This search looks for the share of Ir replaced by Fe at which the Poisson's ratio of Ni4Ir5 (I4/mmm) equals 0.3123 within 0.0020. Each run is a MACE-MPA-0 calculation in MACE 0.3.16. Calculations can be run at 40, 60, 80 and 100 %, but not at values in between or beyond these.

At 40 %, the first calculation yields 0.3026. Run one was made at the extreme setting and fell short of the target. With the remaining settings all on one side, 60 % came next. Its result was 0.3055. The change helped but not enough. Going on to 80 %, I get 0.3160. The search ends without a match. The target of 0.3123 lies between the results for 60 % and 80 %, two neighbouring settings, but neither result is within the tolerance. The closest is 80 %, with 0.3160. A straight line between the two results reaches the target at about 73 %.